At which biaxial strain in the (010) plane does the mean nearest-neighbour distance of MgZnSeS (Pmm2) reach 2.4238 Å, within 0.0010 Å? We answer this with PBEsol calculations in GPAW 26.7.0. The calculations are limited to a fixed set of settings, namely 0, +0.8, +1.6 and +2.4 %.

We start at 0 %, which gives 2.3994 Å.
It is well established that stretching a crystal usually moves its atoms apart. With the current value too low, the sensible next choice is +0.8 %, and it yields 2.4072 Å.
A linear estimate from the last two results puts the target near +2.50 %. We therefore run at +2.4 %, the closest available setting, and obtain 2.4241 Å.
That is within the tolerance, so the search stops here.